Take 12 point defects in crystals that contain magnesium. We're looking for a substitution energy of 4.13 eV, to within 0.20 eV. We compute one candidate at a time, with SevenNet-0 in SevenNet.

Here is what earlier calculations give for the distance to the site's neighbours of each candidate.

| candidate | crystal structure | defect | mean distance to neighbours (Å) |
|---|---|---|---|
| Ca2Mg3Si | R-3m | Sb-doped, cell of 24 atoms | 3.0684 |
| MgGeN2 | Pna2_1 | Cu-doped, cell of 32 atoms | 2.0924 |
| CaMgNi4 | F-43m | Cu-doped, cell of 24 atoms | 2.5033 |
| MgO | rock salt | Hf-doped, cell of 54 atoms | 2.1803 |
| MgPt5P | P4/mmm | Se-doped, cell of 28 atoms | 2.5808 |
| Mg2ZnCdO4 | Cm | La-doped, cell of 32 atoms | 2.2889 |
| Mg2Ge | antifluorite | Li-doped, cell of 48 atoms | 2.7894 |
| Mg2HgSeS2 | P3m1 | Sb-doped, cell of 24 atoms | 2.7330 |
| MgNi | CsCl type | Pt-doped, cell of 32 atoms | 2.6978 |
| Mg2Zn3S5 | R3m | In-doped, cell of 40 atoms | 2.5090 |
| MgZn3O4 | Amm2 | Cu-doped, cell of 32 atoms | 2.0130 |
| MgZn2CdO4 | P3m1 | N-doped, cell of 32 atoms | 1.9821 |

For point defects in crystals that contain magnesium, a larger distance to the site's neighbours mostly goes with a lower substitution energy. That is what earlier results show. So it guides our choice.

The first run is Cu-doped CaMgNi4, and it gives 0.07 eV. That's below the target. We go for a smaller distance to the site's neighbours: N-doped MgZn2CdO4, with 1.9821 Å. Result: 4.17 eV. That is within the tolerance of the target. So we have found it, after two runs.